**Matching a target density within a set of crystals of three elements**

The task is to identify, among 10 crystals of three elements, a crystal whose density equals 4.583 g/cm³ within 0.300 g/cm³. Calculations are performed with PBEsol in VASP for one candidate at a time. The candidates are listed below together with their mean atomic mass, which is known beforehand.

```
candidate                  mean atomic mass (u)
InAgSn2 (P-3m1)                             115
B4AsN3 (Pmm2)                                20
Ag2AuBi2 (Cmce)                             166
LaYAl6 (P-6m2)                               49
LiZnF3 (cubic perovskite)                    26
WMo2Si6 (C222)                               60
Pb5Se4S (R-3m)                              138
Sn2Sb2Te5 (Cm)                              124
Hf4CuAg (C2/m)                              148
Nb2Te2O9 (Fdd2)                              45
```

In earlier results for crystals of three elements, those with a higher mean atomic mass have mostly shown a higher density too, and the selection of candidates relies on this.

We begin with InAgSn2, and the calculation gives 7.504 g/cm³. Because the last result is too high, we move to WMo2Si6, whose mean atomic mass of 60 u is lower. The calculation yields 7.578 g/cm³. Contrary to the guiding rule, WMo2Si6 moved the result away from the target, indicating that more than the mean atomic mass is involved. We continue with the remaining candidates. To bring the value down toward the target, a crystal with a lower mean atomic mass is chosen next: B4AsN3, at 20 u, which gives 4.407 g/cm³. The crystal therefore matches the target within the tolerance and is the one the search was looking for.